Crystals of space group I4/mmm screened by elastic constant C12

This search looked for a crystal among 14 crystals of space group I4/mmm whose elastic constant C12 came to 178.1 GPa within 10.0 GPa, calculating each candidate in turn with PET-OMat-S in UPET 0.3.1.

The mean nearest-neighbour distance of each candidate was known from earlier calculations and is listed in the table below.

```json
[
  {"candidate": "FeCo2Ni2", "mean nearest-neighbour distance (Å)": 2.467},
  {"candidate": "Zr2Ta3N5", "mean nearest-neighbour distance (Å)": 2.221},
  {"candidate": "ZrH2", "mean nearest-neighbour distance (Å)": 2.084},
  {"candidate": "SnPb4Se5", "mean nearest-neighbour distance (Å)": 3.070},
  {"candidate": "Ta3Nb4N7", "mean nearest-neighbour distance (Å)": 2.196},
  {"candidate": "V3Ni2", "mean nearest-neighbour distance (Å)": 2.528},
  {"candidate": "TaAl3", "mean nearest-neighbour distance (Å)": 2.733},
  {"candidate": "TiNbAl2", "mean nearest-neighbour distance (Å)": 2.830},
  {"candidate": "Mg2CdSn2S5", "mean nearest-neighbour distance (Å)": 2.649},
  {"candidate": "LaMo2B2", "mean nearest-neighbour distance (Å)": 2.458},
  {"candidate": "Zn5Te4S", "mean nearest-neighbour distance (Å)": 2.647},
  {"candidate": "Co2Ni3Si10", "mean nearest-neighbour distance (Å)": 2.315},
  {"candidate": "Sn5Te4S", "mean nearest-neighbour distance (Å)": 3.061},
  {"candidate": "NbV4C5", "mean nearest-neighbour distance (Å)": 2.057}
]
```

Since earlier results for crystals of space group I4/mmm had mostly paired a larger mean nearest-neighbour distance with a lower elastic constant C12, this relation was used to pick the next candidate. Calculation began with TiNbAl2, whose elastic constant C12 came out at 135.8 GPa. The result fell short of the target, and Zn5Te4S, whose mean nearest-neighbour distance was 2.647 Å, was chosen for its smaller mean nearest-neighbour distance. It gave 31.5 GPa. Contrary to the rule of thumb, Zn5Te4S gave a result further from the target. The mean nearest-neighbour distance evidently did not decide everything, and the search continued. A result that low called for a smaller mean nearest-neighbour distance. The next candidate, ZrH2, with a mean nearest-neighbour distance of 2.084 Å, gave 102.8 GPa. A result that low called for a smaller mean nearest-neighbour distance. The next candidate, NbV4C5, with a mean nearest-neighbour distance of 2.057 Å, gave 183.4 GPa. This crystal was the one sought, and no further candidates were examined.